Here we search 11 crystals of three elements for one with a minimum direct gap of 0.599 eV, with a tolerance of 0.100 eV. Each step is a PBEsol calculation in VASP 6.6.1 for a single candidate. From earlier calculations, we already know the mean nearest-neighbour distance of each candidate. They are listed here.

```
candidate,mean nearest-neighbour distance (Å)
Li3AgBr4 (R-3m),2.735
SiGeO4 (I-4m2),1.797
Sr5As3H (P6_3/mcm),2.994
La3LuO6 (Cm),2.297
Sr2Zr7O16 (R-3),2.118
KHS (Pmc2_1),1.954
AgPS2 (R-3),2.236
MgZn3O4 (R-3m),2.123
BeSO4 (I-4),1.501
MgTa2O6 (P4_2/mnm),1.991
MgZn3O4 (R3m),1.971
```

Earlier results for crystals of three elements show that those with a larger mean nearest-neighbour distance mostly have a smaller minimum direct gap. We can use this to guide our choice.

To begin, we take La3LuO6, which gives 3.910 eV. The result is above the target. Following the rule of thumb, we move to a larger mean nearest-neighbour distance and choose Sr5As3H (2.994 Å), which gives 0.591 eV. This crystal matches the target closely enough, and the search is complete.